Locating a crystal with a given shear modulus among crystals that contain oxygen

Which of 10 crystals that contain oxygen has a shear modulus of 9 GPa, within 2 GPa? This is found by calculations with SevenNet-0 in SevenNet, one candidate at a time.

Values of volume per atom from earlier calculations are available for all candidates. They are shown here.

| candidate | structure | volume per atom (Å³) |
|---|---|---|
| YTlAgAuO4 | P3m1 | 17.2 |
| Na3Ta2AgSb2O12 | R3 | 12.1 |
| GePbO4 | Cmmm | 12.1 |
| BaZr2SnO6 | Pmm2 | 15.4 |
| GaBiO3 | R32 | 13.3 |
| Mg2TiSiO6 | R-3 | 9.8 |
| Sr2NbBiO6 | Amm2 | 24.3 |
| MgZnCd2O4 | Pm | 14.4 |
| TaNbAg2O6 | C2 | 16.8 |
| ScGaO3 | R32 | 11.0 |

For crystals that contain oxygen, earlier results indicate that a larger volume per atom mostly goes with a lower shear modulus. The candidates are chosen with this in mind. The first choice is YTlAgAuO4, with a result of 19 GPa. The value is too high. The next candidate, Sr2NbBiO6, has a larger volume per atom (24.3 Å³). For it, 10 GPa is obtained. The target of 9 GPa is met by this crystal. The search stops here.